We want the volume per atom of Pt8SeS7 (P1) to equal 17.29 Å³, within 0.01 Å³. The setting we vary is the strain along [010] under uniaxial stress. Each run is an HSE06 calculation in VASP. Only the following settings can be chosen for a run: -1.6, -0.8, 0, +0.8 and +1.6 %.

We begin at +1.6 %. The first run gives 17.42 Å³. The current value is too high. Here the physics helps, since stretching a crystal usually gives it more volume. The next setting is therefore 0 %. It gives 17.33 Å³. Let us use a straight line through the last two results. It suggests about −0.71 %. The closest setting we can run is −0.8 %. The result there is 17.29 Å³. That is what we wanted. The target of 17.29 Å³ is reached within the tolerance, and the search ends after three runs.